This search goes through 9 crystals of space group C2/m to find one whose minimum direct gap is 3.58 eV, within 0.10 eV. Candidates are run one at a time with HSE06 in the unnamed code.

We start from the formation energy of the candidates, taken from earlier calculations and collected in the table below.

| candidate | formation energy (eV/atom) |
|---|---|
| Pb2TeSe | -0.52 |
| Y2ScAlO6 | -3.54 |
| ScAlGa2O6 | -2.52 |
| La2ScGaO6 | -3.23 |
| Mg2C3 | 0.17 |
| ScAlIn2O6 | -2.41 |
| La2ScInO6 | -3.12 |
| La2ScAlO6 | -3.55 |
| Lu2ScAlO6 | -3.48 |

Among crystals of space group C2/m, a higher formation energy has mostly gone with a smaller minimum direct gap in earlier results, and the search uses this to choose the next candidate. We start with Mg2C3, which gives 3.13 eV. The result is below the target. We move to a crystal with a lower formation energy, Pb2TeSe at -0.52 eV/atom, and obtain 0.98 eV. Against the rule of thumb, Pb2TeSe takes us further from the target. Clearly other factors matter besides the formation energy, so the search continues. Since the value is too low, we pick ScAlGa2O6, whose formation energy is lower at -2.52 eV/atom. The calculation gives 3.61 eV. This is the crystal the search was looking for.